**Locating a target degree of spin polarisation near the Fermi level among crystals of space group P-6**

This search covers 11 crystals of space group P-6, and the aim is a degree of spin polarisation near the Fermi level of 29 % within 4 %. Candidates are calculated one by one with PBEsol in VASP.

The table below lists the volume per atom for each candidate, taken from earlier calculations.

```
candidate	volume per atom (Å³)
Co3Pd3Si2Ge	12.5
Lu3Mn3Ga2Si	17.2
Mn3Pd3AsP2	13.9
Mn3Ru3AsP2	13.3
SmLuCl6	23.1
EuLuCl6	23.2
Mn3Ni3AsP2	11.4
LaNdCl6	25.1
Ti3V3Si2Ge	14.3
Nb3Co3SiGe2	13.6
Pd3Ru3Si2Ge	14.0
```

Earlier results for crystals of space group P-6 show that those with a larger volume per atom mostly have a higher degree of spin polarisation near the Fermi level, and this guides the choice.

First in line is Mn3Pd3AsP2, whose degree of spin polarisation near the Fermi level is 24 %. Since the result is below the target, the next candidate has a larger volume per atom. The choice is Ti3V3Si2Ge (14.3 Å³), which gives 27 %. Here the search stops, since this crystal meets the target within the tolerance.